The question is which of 14 crystals of three elements has a band gap of 3.5 eV, within 0.2 eV. The band gap is calculated with HSE06@PBE in GPAW, one candidate at a time. The geometries come from a prior relaxation with PBEsol.

Each candidate's mean atomic mass is known beforehand and listed here.

```
candidate	structure	mean atomic mass (u)
LaYTe3	P3m1	122.1
AlGa3Sb4	P3m1	90.4
NbGaO4	I-4m2	37.8
ZnIn2Se4	Ama2	87.3
NaTlCl2	P4/mmm	74.6
Pb3SeS2	P31m	127.4
Hf3Si3N8	P-6	52.3
CsAuBr3	I4/mmm	113.9
Cs3AuTe	P6_3/mmc	144.7
NbInO4	P2/c	45.3
MgCdCl4	I-4	46.4
HfSnO3	P4mm	69.0
ZrSnS3	R3m	61.2
Al5InSb6	P31m	81.7
```

Among crystals of three elements, a higher mean atomic mass has mostly gone with a smaller band gap in earlier results. That guided the choice here. The first candidate is NbInO4, with a band gap of 5.2 eV. The value is too high, so a higher mean atomic mass is needed. Al5InSb6, at 81.7 u, gives 1.4 eV. The last two results give a linear estimate of about 61.6 u for the mean atomic mass. Among the remaining candidates, ZrSnS3 is nearest at 61.2 u. It gives 1.6 eV. That is too low, so the next candidate has a lower mean atomic mass: MgCdCl4, at 46.4 u. It gives 5.5 eV. A straight line through the last two results puts the target at a mean atomic mass of about 54.0 u. Of those left, Hf3Si3N8 comes nearest (52.3 u), and it gives 3.5 eV. That meets the target of 3.5 eV, and the search stops after five runs.